Candidates: 10 crystals that contain indium. Target shear modulus: 18.4 GPa, within 2.0 GPa. Method: MACE-MPA-0 in MACE, one candidate at a time.

The mean nearest-neighbour distance of every candidate is known from earlier calculations. It is listed below.

\begin{tabular}{lr}
\hline
candidate & mean nearest-neighbour distance (Å) \\
\hline
Al3In3AsP5 (P3m1) & 2.463 \\
SrMnIn2 (I4/mmm) & 3.094 \\
InPd (CsCl type) & 2.851 \\
In3CoCu (P3m1) & 2.654 \\
AlGa2In2As5 (P1) & 2.524 \\
Sc2TiInO6 (R3) & 2.058 \\
Ti4AlInO2 (P-6m2) & 2.308 \\
Al3GaIn3As7 (R3m) & 2.534 \\
AlGa2InSe6 (Cm) & 2.492 \\
YAlIn2N4 (I4/mmm) & 2.170 \\
\hline
\end{tabular}

Earlier results for crystals that contain indium show a trend. Those with a larger mean nearest-neighbour distance mostly have a lower shear modulus. This guides the choice. Candidate one is Al3In3AsP5. Result: 34.3 GPa. The value lies above the target. A candidate with a larger mean nearest-neighbour distance is needed. In3CoCu, at 2.654 Å, gives 38.0 GPa. The result for In3CoCu moved away from the target. This goes against the rule of thumb. The mean nearest-neighbour distance alone does not decide the outcome. To bring the result down, a crystal with a larger mean nearest-neighbour distance is needed, and InPd, with a mean nearest-neighbour distance of 2.851 Å, gives 23.7 GPa. That is too high. The next candidate has a larger mean nearest-neighbour distance: SrMnIn2, at 3.094 Å. It gives 17.0 GPa. This crystal meets the target of 18.4 GPa. The search stops.